Screening crystals that contain magnesium by formation energy

Among 15 crystals that contain magnesium, find one with a formation energy of -0.50 eV/atom to within 0.08 eV/atom. Each candidate needs its own PBEsol calculation in VASP. Below is the mean nearest-neighbour distance for each candidate. These values come from earlier calculations.

| candidate | mean nearest-neighbour distance (Å) |
|---|---|
| Mg2As2O7 (C2/m) | 1.77 |
| MgCu4O5 (P6_3mc) | 1.93 |
| Mg3Ag2P2Se (P4/mmm) | 2.69 |
| MgZr4GeC2 (P-6m2) | 2.48 |
| Mg2Zn2Te2SeS (Pm) | 2.49 |
| Mg6TeSeS4 (P3) | 2.48 |
| MgSnTe2 (R-3m) | 3.02 |
| CaMgZnO3 (P3m1) | 2.01 |
| MgIn2Se4 (I-42m) | 2.59 |
| MgMnTe4 (P2_1/c) | 2.62 |
| MgCN2 (I-42d) | 1.43 |
| LuYMgAl (F-43m) | 3.12 |
| Na4Mg2SeS3 (Fmm2) | 2.64 |
| Y2MgC2 (P-6m2) | 2.31 |
| MgZrAl2O6 (R32) | 1.91 |

Among crystals that contain magnesium, a larger mean nearest-neighbour distance mostly goes with a higher formation energy. We use this to choose the next candidate.

Our first choice is MgCu4O5. The calculation gives -0.90 eV/atom. That is too low. So we pick a crystal with a larger mean nearest-neighbour distance: CaMgZnO3, whose mean nearest-neighbour distance is 2.01 Å. It gives -2.28 eV/atom. The result for CaMgZnO3 moved away from the target, against the rule of thumb. So the mean nearest-neighbour distance is not all that counts. We carry on. A larger mean nearest-neighbour distance should bring the value up. So we try MgSnTe2, at 3.02 Å. The result is -0.53 eV/atom. That is the crystal we wanted. It took three runs.